The density of 12 crystals that contain nitrogen is not yet known. One with 6.78 g/cm³, within 0.20 g/cm³, is wanted. They are calculated one at a time with SevenNet-l3i5 in SevenNet.

Known beforehand is the mean atomic mass of every candidate:

| candidate | mean atomic mass (u) |
|---|---|
| In2PN (P3m1) | 69 |
| AlN (wurtzite) | 20 |
| ZrHfCN (R3m) | 74 |
| Hf2GeN4 (P2_1/m) | 69 |
| SrVN2 (P2_1/c) | 42 |
| TaNb3N4 (P2_1/m) | 64 |
| ZrTi3CrN5 (I4mm) | 36 |
| AlGa3PN3 (Pm) | 39 |
| HfTiCN (R3m) | 63 |
| YScIn2N4 (I4/mmm) | 52 |
| AlGa6N7 (C2/m) | 39 |
| Al2InAsN2 (P3m1) | 45 |

Earlier results on crystals that contain nitrogen give a trend. Where the mean atomic mass is higher, the density is mostly higher. The choice of candidate follows it.

The first candidate is AlN. Its density comes out at 3.20 g/cm³.

The value is too low. So the next pick is Al2InAsN2, whose mean atomic mass is higher, at 45 u. It gives 4.68 g/cm³.

Since this falls short of the target, the search moves to a higher mean atomic mass. HfTiCN has 63 u and gives 9.46 g/cm³.

A straight line through the last two results reaches the target at a mean atomic mass near 53 u. The closest candidate still left is YScIn2N4 (52 u), which gives 6.62 g/cm³.

YScIn2N4 gives 6.62 g/cm³, which meets the target of 6.78 g/cm³. The search needed four runs.